Finding the biaxial strain in the (001) plane that gives Ca6As2Br3Cl3 (Pmmm) a target minimum direct gap

Calculations with PBEsol, done in GPAW 26.7.0, are used to find the biaxial strain in the (001) plane at which the minimum direct gap of Ca6As2Br3Cl3 (Pmmm) comes to 1.39 eV, within a tolerance of 0.01 eV. For reference, the available settings are -4.5, -3, -1.5 and 0 %, and no others.

The first run, at −4.5 %, gives 1.28 eV. Since the first run already used the outermost setting and fell short, only one side of the range is left to try. With −1.5 %, the value comes out at 1.48 eV.

The last two points define a straight line that meets the target at about −2.9 %. At −3 %, the closest available setting, the value is 1.39 eV. That is close enough to the target of 1.39 eV, and the search stops here.